The target is a strain normal to the plane of 1.025 % for Ti2WGe6 (C222), to within 0.200 %. The setting varied is biaxial strain in the (001) plane, and each run uses MACE-MPA-0 in MACE 0.3.16. Runs exist for -3, -1.5, +1.5 and +3 % only.

A first calculation at +1.5 % returns −0.869 %.

It is known that a crystal that is stretched in a plane usually gets thinner across it. With the current value too low, the next run uses −3 % and yields 1.812 %.

A straight line through the last two runs reaches the target at about −1.7 %. The nearest available setting is −1.5 %, which gives 0.892 %.

The search is complete after three runs, since the result lies within the tolerance.